We search 10 crystals of space group I-4 for a band gap of 0.7 eV. The tolerance is 0.1 eV. Candidates are calculated one at a time with vdW-DF3-opt1 in Quantum ESPRESSO. The mean nearest-neighbour distance of every candidate is known from earlier calculations. Here they are.

```
candidate	mean nearest-neighbour distance (Å)
LiAgB2Se4	2.197
LiAgB2O4	1.675
CdCuAgSiSe4	2.405
CdAgAuSiSe4	2.432
Cu2ZnSnSe4	2.429
LiAgB2Te4	2.397
LiCdAgSiSe4	2.408
Ag2AsPN4	1.847
LiAgB2S4	2.074
ZnInCdCuS4	2.350
```

We know something from earlier results. In crystals of space group I-4, the band gap is mostly smaller when the mean nearest-neighbour distance is larger. The search uses this.

We calculate LiAgB2Te4 first. Its band gap is 1.5 eV. The last result is too high. So the next candidate has a larger mean nearest-neighbour distance: CdAgAuSiSe4, at 2.432 Å. It gives 0.0 eV. The result is too low. CdCuAgSiSe4 has a smaller mean nearest-neighbour distance, namely 2.405 Å. It comes out at 0.2 eV. The search ends here without a match. From the results so far and the rule that guided the search, the wanted crystal should have a mean nearest-neighbour distance between 2.397 Å and 2.405 Å. None of the untried candidates has a mean nearest-neighbour distance in that range. The closest result was that of CdCuAgSiSe4, at 0.2 eV.